## Worked example: searching crystals that contain caesium for a given minimum direct gap

Using VASP and PBE, the minimum direct gap of 16 crystals that contain caesium is calculated candidate by candidate until one reaches 1.723 eV within 0.200 eV. Before starting, we collect the formation energy of each candidate from earlier calculations in a table.

```
candidate,structure,formation energy (eV/atom)
Cs2GaTlCl3F3,R3m,-1.742
CsRbGeF6,F-43m,-2.758
CsNaICl,R3m,-1.650
CsScPBr,R3m,-1.241
Cs5SrCaP3,I-4m2,-0.431
Cs3Sb2Br9,P-3m1,-1.300
CsAuI3,I4/mmm,-0.849
CsCaCl3,cubic perovskite,-2.315
CsPH2O4,P2_1/m,-1.856
Cs2InAuBr6,I4/mmm,-1.169
CsYSn2O6,P4/mmm,-1.940
Cs2LaTlCl6,Fm-3m,-2.004
CsKAu2,P4/mmm,-0.302
Cs4VInP4,I222,-0.439
CsRbBr2,R-3m,-1.855
Cs2Zn3TeN2,P6/mmm,-0.151
```

Since earlier results for crystals that contain caesium show that a higher formation energy mostly comes with a smaller minimum direct gap, the formation energy serves as a guide.

We begin with CsPH2O4 and obtain 5.214 eV. To bring the result down, the search picks a crystal with a higher formation energy: Cs4VInP4 (-0.439 eV/atom). It gives 0.266 eV. A straight line through the last two results puts the target at a formation energy of about -0.856 eV/atom. Of the remaining candidates, CsAuI3 (-0.849 eV/atom) comes nearest and gives 0.806 eV. Drawing a straight line through the last two points suggests a formation energy of roughly -1.545 eV/atom. We take CsNaICl, with -1.650 eV/atom, and obtain 3.512 eV. Next, a linear estimate gives a formation energy of about -1.120 eV/atom, and Cs2InAuBr6, with -1.169 eV/atom, is the closest candidate left. It gives 1.441 eV. The last two results, joined by a straight line, point to a formation energy of about -1.234 eV/atom. Nearest among those left is CsScPBr (-1.241 eV/atom), which yields 1.848 eV. Since this crystal meets the target, the search is complete after six runs.